The aim is to identify the strain along [100] under uniaxial stress for which the volume per atom of Y2ScAlGaN5 (Cm) equals 11.81 Å³ to within 0.01 Å³. This is addressed by calculations with Quantum ESPRESSO 7.5 at the PBEsol level. The set of settings for which runs are possible is limited to -1.5, -0.75, 0, +0.75 and +1.5 %.

The search is started at 0 %, which yields 11.72 Å³. It is known that stretching a crystal usually gives it more volume. With the value so far too low, +1.5 % was therefore calculated next, giving 11.81 Å³. This is within the tolerance of the target, 11.81 Å³, and the search was ended after two runs.